### Determination of the strain along [100] under uniaxial stress that gives ScCu2PS2 (I4/mmm) a specified volume per atom

To establish the strain along [100] under uniaxial stress that gives ScCu2PS2 (I4/mmm) a volume per atom of 17.79 Å³, within 0.01 Å³, a series of PBEsol calculations is run in SIESTA 5.4.2. Calculations are available only at -3, -2, -1 and 0 %.

The search begins at -1 %, where the result is 17.93 Å³. The value obtained so far is too high. Since stretching a crystal usually gives it more volume, the next setting is -2 %, which gives 17.86 Å³. The last two results, joined by a straight line, point to about -3.0 %. The nearest available setting is used, at -3 %, and gives 17.79 Å³. With this result inside the tolerance, the search is complete after three runs.

All runs are listed in the following table in the order of their execution.

```
strain (%)  volume per atom (Å³)
-1                         17.93
-2                         17.86
-3                         17.79
```